This search looks for the share of P replaced by Sb that brings the lattice parameter a of GaP (zinc blende) to 6.126 Å, to within 0.030 Å, using r2SCAN calculations in the unnamed code. Calculations can be performed at 0, 25, 50, 75 and 100 % only.

The initial run is made at 75 % and gives 5.962 Å. The result lies below the target. To find the direction, a second run at 100 % is needed, and it gives 6.133 Å. The target of 6.126 Å is met within the tolerance after two runs. By interpolation, the setting for exactly 6.126 Å is about 99.0 %.